I wanted to find out which of 11 films with (010) faces that contain phosphorus had an electron affinity of 4.35 eV, within 0.03 eV. The candidates were calculated one at a time with PBEsol in GPAW 26.7.0. Before these calculations, all structures had been relaxed with r2SCAN.

Earlier calculations had given the band gap for each candidate, as shown in the following table.

| candidate | crystal structure | film | band gap (eV) |
|---|---|---|---|
| Ga6As5P(010) | Cm | 11.9 Å | 0.94 |
| Al2GaAsP2(010) | Imm2 | 5.9 Å | 0.38 |
| AlGaIn2P4(010) | Cm | 10.1 Å | 1.05 |
| Al2Ga2AsP3(010) | Cm | 9.8 Å | 0.94 |
| AlGaInP3(010) | Cm | 3.9 Å | 2.06 |
| AlGa3As3P(010) | Cm | 4.0 Å | 1.80 |
| GaIn3P4(010) | Cm | 6.1 Å | 1.23 |
| HgP4(010) | P2_1/c | 7.8 Å | 0.43 |
| Al3SbPN(010) | Cm | 7.3 Å | 1.07 |
| B4PN3(010) | Cm | 6.8 Å | 1.14 |
| Al3Ga2P5(010) | Cm | 3.9 Å | 2.16 |

Earlier results showed a trend for films with (010) faces that contain phosphorus: those with a larger band gap mostly had a smaller electron affinity. This guided which candidate was tried. The search began with AlGaInP3(010). Its electron affinity came out as 3.58 eV. The value was too low. The next candidate therefore had a smaller band gap: AlGaIn2P4(010), with 1.05 eV, which gave 4.33 eV. This crystal was therefore the one sought, found after two runs.